## Pressure and the density of ZrWSnSe6 (P3m1)

rev-vdW-DF2 calculations in VASP 6.6.1 locate the pressure that gives ZrWSnSe6 (P3m1) a density of 6.8 g/cm³, within 0.1 g/cm³. The setup permits calculations at 0, 2, 4 and 6 GPa and at no other settings.

We start at 2 GPa and obtain 7.1 g/cm³. The current result is too high, and pressure raises the density. The search therefore tries 0 GPa next and obtains 6.7 g/cm³. That result meets the tolerance, and the search ends after two runs. An interpolation between runs puts the exact value of 6.8 g/cm³ near 0.50 GPa.